Identification of a crystal of prescribed volume per atom among crystals of space group Pm

Calculations with rev-vdW-DF2 in CP2K were performed for one candidate at a time, in order to identify among 11 crystals of space group Pm one whose volume per atom is 16.577 Å³, within 0.600 Å³.

The mean atomic mass of each candidate is already known and is listed below.

| candidate | mean atomic mass (u) |
|---|---|
| ZrSnSe2S2 | 72 |
| TiSnSe2S2 | 65 |
| WAsBr | 113 |
| Si5C3 | 22 |
| Ge3SnTe2Se2 | 94 |
| Sn4Te2SeS | 105 |
| HfSnSe2S2 | 87 |
| Nb3Al3N8 | 34 |
| ReSeS | 99 |
| NbW3Se2S6 | 83 |
| Nb5Pt3Si8 | 80 |

For crystals of space group Pm, earlier results indicate that the volume per atom is mostly larger where the mean atomic mass is higher. This was taken into account when the candidates were chosen. The first candidate is Si5C3, whose volume per atom was calculated as 12.840 Å³. A crystal with a higher mean atomic mass was needed after this low value, and TiSnSe2S2, at 65 u, was calculated, giving 23.496 Å³. By a linear estimate from the two latest results, the target corresponds to a mean atomic mass of about 37 u. The closest remaining candidate, Nb3Al3N8 at 34 u, yielded 13.525 Å³. The search was concluded without a match. On the basis of the results obtained and the rule by which the search was guided, the sought crystal would be expected to have a mean atomic mass between 34 u and 65 u, but none of the remaining untried candidates falls in that range. The closest value found was that of Nb3Al3N8, at 13.525 Å³.